**Transverse strain of ZrTa2C3 (P2_1/m) as a function of strain along [001] under uniaxial stress**

The search determines the strain along [001] under uniaxial stress at which the transverse strain of ZrTa2C3 (P2_1/m) reaches 0.26 % to within 0.02 %, using r2SCAN calculations in the unnamed plane-wave code. Values exist only at -1, -0.5, +0.5 and +1 %, with no intermediate settings.

A first calculation at -0.5 % yields 0.12 %. The result is too low, and because a crystal that is stretched in one direction usually shrinks across it, the correction points toward -1 %. The run there gives 0.25 %. The result matches the target of 0.26 % within the tolerance, so the search ends after two runs.